Using PET-OMAD-S in UPET, we will calculate the Young's modulus of 16 crystals that contain boron one by one until we find one at 349 GPa, allowing a deviation of 20 GPa.

From earlier calculations we already know the volume per atom of each candidate. The table lists them.

| candidate | structure | volume per atom (Å³) |
|---|---|---|
| Al2GaInB2Sb6 | C2 | 25.69 |
| Sc3ZrB2C4 | Amm2 | 11.52 |
| AlMoB | Cmcm | 11.46 |
| InGeB | P6_3/mmc | 18.63 |
| MgTi3B8 | P6/mmm | 8.58 |
| ScZr2B6 | R-3m | 9.99 |
| InBP2 | R3m | 17.75 |
| B6Sb5As | Cm | 17.06 |
| HfB2 | P6/mmm | 9.76 |
| Mo6BC3 | Amm2 | 10.89 |
| BNO4 | I-4 | 8.08 |
| AlIn6BP6N2 | Imm2 | 20.14 |
| V10SiPbB4 | I422 | 11.68 |
| AlB2N3 | P3m1 | 7.38 |
| Li2AlBS4 | I-4 | 17.09 |
| YScB4 | Pmmm | 10.87 |

Since earlier results for crystals that contain boron show that a larger volume per atom mostly comes with a lower Young's modulus, the volume per atom gives us a hint about where to look.

As a first try, InGeB gives 55 GPa. That falls short, so the next candidate is MgTi3B8, with a smaller volume per atom of 8.58 Å³. Its result is 483 GPa. From the last two results, a linear estimate points to a volume per atom of roughly 11.73 Å³. We try V10SiPbB4, whose volume per atom of 11.68 Å³ is nearest, and obtain 327 GPa. Using a straight line through the two latest results, the estimate is a volume per atom of about 11.24 Å³. Of the candidates left, AlMoB (11.46 Å³) is closest, and its result is 343 GPa. At 343 GPa, AlMoB meets the target, and the search is complete after four runs.